Crystals of space group F-43m: matching a target density

Among 8 crystals of space group F-43m, one with a density of 13.958 g/cm³ is sought. The tolerance is 0.200 g/cm³. Candidates are calculated one after the other with r2SCAN in GPAW 26.7.0.

The mean atomic mass of every candidate is already known. It is listed below.

```
candidate  mean atomic mass (u)
TlClO4                       51
Li2GaPt                      70
CuAgPdBi                    122
BaSrZnWO6                    57
Li2InPt                      81
Li2AlPt                      59
LuYCuOs                     129
AuHg2Bi                     202
```

The candidates are crystals of space group F-43m. For such crystals of space group F-43m, earlier results link a higher mean atomic mass with a higher density in most cases. The choice relies on this link.

The search starts with Li2GaPt. The result is 8.450 g/cm³.

That is too low. The next candidate has a higher mean atomic mass. It is AuHg2Bi, with a mean atomic mass of 202 u. It gives 13.884 g/cm³.

The match is found. The search ends here, after two runs.